## The density of GeSn (wurtzite) as a function of strain along [0001] under uniaxial stress

The question here concerns GeSn (wurtzite): for what strain along [0001] under uniaxial stress is its density equal to 5.53 g/cm³, within 0.01 g/cm³? I address it with PBEsol, as implemented in the unnamed code. Calculations are available only at the following settings: -2.4, -1.2, 0, +1.2 and +2.4 %.

A first calculation at 0 % yields 5.57 g/cm³.

The value so far is too high. Since stretching a crystal usually lowers its density, I move to +1.2 %, which gives 5.53 g/cm³. With this result inside the tolerance, no further runs are needed. The search took two runs.